I want to find which of 12 crystals that contain niobium has a density of states near the Fermi level of 0.39 states/eV per atom, within 0.03 states/eV per atom. I calculate the density of states near the Fermi level one candidate at a time with PBEsol in GPAW 26.7.0. The volume per atom of each candidate is known from earlier calculations:

\begin{tabular}{lrr}
\hline
candidate & structure & volume per atom (Å³) \\
\hline
ScNbGa2 & P4/mmm & 16.855 \\
Nb3Co3Si2Ge & P-6 & 13.366 \\
TaNbP2 & R-3m & 15.824 \\
NbRe3 & Cmmm & 15.222 \\
Ta3Nb3Sn2 & Pmm2 & 18.164 \\
NbW & P4/nmm & 16.474 \\
Nb2VWC4 & Pmm2 & 10.500 \\
TiNb4N5 & C2/m & 10.228 \\
TaNbSe5 & Pm & 27.556 \\
TiNbPb2O6 & P4/mmm & 12.620 \\
NbVN2 & P-6m2 & 9.440 \\
Zr3NbN4 & P-6m2 & 11.346 \\
\hline
\end{tabular}

Earlier results for crystals that contain niobium show that those with a larger volume per atom mostly have a higher density of states near the Fermi level. I use this to guide the choice.

1. My first calculation is for ScNbGa2. The result is 0.68 states/eV per atom.
2. That is too high, so I take a crystal with a smaller volume per atom: Zr3NbN4, with 11.346 Å³. It gives 0.38 states/eV per atom.

This crystal meets the target within the tolerance, and I stopped after two runs.